Dependence of the lattice parameter c of Si2N2O (Cmc2_1) on share of Si replaced by Ge

The question is at which share of Si replaced by Ge the lattice parameter c of Si2N2O (Cmc2_1) reaches 4.9598 Å, within 0.0100 Å. Calculations with PBE in Quantum ESPRESSO 7.5 answer it. Calculations are available only at 0, 25, 50, 75 and 100 %, so the answer must be chosen from these settings.

The search begins at 0 % with a value of 4.8977 Å. A value below the target at the extreme first setting leaves only the settings on one side. Of these, 25 % comes next and yields 4.9631 Å. This meets the target of 4.9598 Å within the tolerance, and no further runs are needed.